# Search for a target effective hole mass among crystals that contain sodium

The search covers 9 crystals that contain sodium, with the goal of an effective hole mass of 2.4 mₑ to within 0.1 mₑ. Candidates are calculated one by one with r2SCAN+rVV10 as implemented in VASP. The crystal structures were relaxed beforehand with a different method, r2SCAN. For each candidate, the band gap has already been calculated. These values are given in the table that follows.

```
candidate          band gap (eV)
NaZr2BiO6 (R3)              3.66
Na2CaSiO4 (I-42m)           4.49
NaHf2BiO6 (R3)              3.68
NaCdSb (P4/nmm)             0.43
NaTi2BiO6 (R3)              3.11
NaSrIn3P4 (P-43m)           0.61
NaInO2 (I-42d)              1.87
NaInS2 (I-42d)              2.49
NaInSe2 (I-42d)             1.91
```

Earlier results for crystals that contain sodium indicate that the band gap and the effective hole mass mostly rise together. Candidates with a larger band gap are therefore expected to have a larger effective hole mass.

The search begins with Na2CaSiO4, and the calculation gives 4.0 mₑ. This is too high, so the next candidate should have a smaller band gap: NaTi2BiO6, with 3.11 eV. It gives 2.4 mₑ. That result is within the tolerance, so this is the crystal that was sought.